To find the biaxial strain in the (001) plane giving V5SiB2 (I4/mcm) a mean nearest-neighbour distance of 2.1970 Å (tolerance 0.0020 Å), a series of PET-OMat-S calculations was carried out in UPET. Runs can be carried out at -2, -1, 0, +1 and +2 %, and nowhere in between.

The first run, at -2 %, gives 2.1606 Å. At this stage the result is too low. It is known that stretching a crystal usually moves its atoms apart, so the search moved to -1 %, which gave 2.1730 Å. The last two runs, joined by a straight line, reach the target at approximately +0.9 %. The next run is therefore at +1 %, which gives 2.1981 Å. The run at +1 % gives 2.1981 Å, which meets the target of 2.1970 Å. This took three runs in all.